The question here is simple: which biaxial strain in the (001) plane gives Cr2CoO4 (spinel) a volume per atom of 10.66 Å³, to within 0.01 Å³? We answer it step by step with MACE-MPA-0 calculations in MACE 0.3.16. We are limited to a fixed set of settings here, namely -2.4, -1.6, -0.8 and 0 %, so no other values can be chosen.

Starting at 0 %, we obtain 10.73 Å³. With the value currently too high, we can use the fact that stretching a crystal usually gives it more volume. This points us to -0.8 %, which gives 10.65 Å³. This lies within the tolerance, so the search is finished after two runs.